**Tuning the strain normal to the plane of ZrTiGe2O8 (P2) by biaxial strain in the (001) plane**

Calculations with r2SCAN in VASP are used to find the biaxial strain in the (001) plane at which the strain normal to the plane of ZrTiGe2O8 (P2) comes to -0.9 %, to within 0.2 %. Calculations are available only at -1.5, -0.75, +0.75 and +1.5 %.

Starting at -1.5 %, the calculation gives 2.2 %. So far the result is too high. It is known that a crystal that is stretched in a plane usually gets thinner across it. The search therefore moves to -0.75 %, and the result there is 1.0 %. A straight line through the last two runs reaches the target at about +0.44 %. The nearest available setting lies at +0.75 %, where the result is -0.9 %. The result meets the target of -0.9 % within the tolerance, so the search stops after three runs.

The following table gives all runs in the order in which they were made.

```
strain (%)  normal strain (%)
-1.5                      2.2
-0.75                     1.0
0.75                     -0.9
```